A lattice parameter a of 5.80 Å, within 0.01 Å, was sought for TiNiSn (half-Heusler) by varying the pressure. All runs were performed with PBEsol in Quantum ESPRESSO 7.5. No settings other than 0, 2.5, 5 and 7.5 GPa can be used in the calculations.

A first run was made at 0 GPa and gave 5.87 Å.

Because pressure usually shortens the lattice parameters, a value that is too high indicates on which side the next setting should lie. Accordingly, 5 GPa was tried, with a result of 5.80 Å. This meets the target of 5.80 Å: at 5 GPa, 5.80 Å is obtained. The search required two runs.